### A target density of states near the Fermi level among crystals of four elements

Using VASP 6.6.1 at the r2SCAN+D3(BJ) level, we looked for a crystal among 11 crystals of four elements whose density of states near the Fermi level is 0.13 states/eV per atom, within 0.02 states/eV per atom, one calculation at a time. All structures were relaxed with PBE+D3(BJ) before these calculations.

For all candidates the mean atomic mass is already available:

```
candidate,structure,mean atomic mass (u)
Li2PH2Cl,Amm2,13.72
HgPbSeS,P-6m2,129.71
MgCuPCl,R3m,38.57
In2CdSnO6,P-6m2,55.68
Ag2PH2Cl,Amm2,47.36
AuSbPI,Pmc2_1,119.15
In2Sb2Te5Se,Cm,119.01
AlB3PN3,Pmm2,16.55
Zn2Si2Te3Se3,Cm,80.66
SnBi2P2I2,R3m,121.77
InHgSeS,P-6m2,106.61
```

Going by earlier results for crystals of four elements, candidates with a higher mean atomic mass should mostly have a higher density of states near the Fermi level, so the choice is made on that basis.

The first candidate is SnBi2P2I2, with a density of states near the Fermi level of 0.55 states/eV per atom.

The result is above the target, so we moved to AlB3PN3, whose mean atomic mass is lower at 16.55 u. It gives 0.20 states/eV per atom.

Too high. A lower mean atomic mass should help, so Li2PH2Cl (13.72 u) comes next, giving 0.09 states/eV per atom.

No crystal was found. On the evidence gathered and the rule steering the search, the mean atomic mass ought to lie between 13.72 u and 16.55 u, and no untried candidate has a mean atomic mass in that range. The best result was Li2PH2Cl's, at 0.09 states/eV per atom.